# Band gap of CdS (zinc blende) as a function of isotropic strain

Which isotropic strain brings the band gap of CdS (zinc blende) to 0.92 eV? We accept results within 0.01 eV. Each run is done with the unnamed code at the PBEsol level. The list of possible settings is fixed: -0.73, 0, +0.87 and +1.32 %. Runs at other settings are not possible.

The first run, at 0 %, gives 1.01 eV. The value is above the target. To find the direction, a second run is made at +1.32 %. The result is 0.93 eV. That is close enough to 0.92 eV. We stop after two runs.